This section determines the pressure at which CoNiRuSi6 (Imm2) attains a lattice parameter b of 5.4731 Å, with a tolerance of 0.0060 Å. All runs use PBE in CP2K 2026.2. Only the settings 0, 4, 8 and 16 GPa can be computed.

The search starts at 4 GPa, where the value is 5.5529 Å. The value so far is too high. It is known that pressure usually shortens the lattice parameters. The next setting is therefore 8 GPa, on the side this points to. It gives 5.5245 Å.

A linear estimate from the last two runs puts the target near 15.2 GPa. We run at 16 GPa, the closest available setting, and obtain 5.4740 Å. This lies within the tolerance. The search ends here.